# Searching crystals that contain molybdenum for a chosen minimum direct gap

In this example we search among 9 crystals that contain molybdenum. The goal is a minimum direct gap of 1.66 eV, within 0.03 eV. We run SCAN calculations in VASP 6.6.1, one candidate after another. All structures had been relaxed in advance. That relaxation used PBE+D3(BJ), a different method.

Each candidate has a known mean atomic mass. The following table lists them.

```
candidate,mean atomic mass (u)
Mo4Te3Se5 (P3m1),97
WMoS4 (Cm),68
MoSeS (P3m1),69
Mo2Se3S (P-6m2),77
WMo3S8 (Imm2),61
W3MoSe5S3 (Cm),95
WMoSe3S (P3m1),91
Mo4Te2Se3S3 (Pm),81
W2Mo2Se5S3 (Pm),88
```

Earlier work on crystals that contain molybdenum gives us a hint. If the mean atomic mass is higher, the minimum direct gap is mostly smaller. We follow this hint when choosing.

We start with W3MoSe5S3. The calculation gives 1.38 eV. The result is below what we want. We turn to Mo4Te2Se3S3, which has a lower mean atomic mass of 81 u. Its calculation gives 1.12 eV. With Mo4Te2Se3S3, we got further from the target. The rule of thumb did not work here. Other things besides the mean atomic mass matter. The search goes on. To bring the value up, I picked WMo3S8, with a lower mean atomic mass (61 u), and got 1.64 eV. So this crystal matches the target of 1.66 eV. We can stop the search now.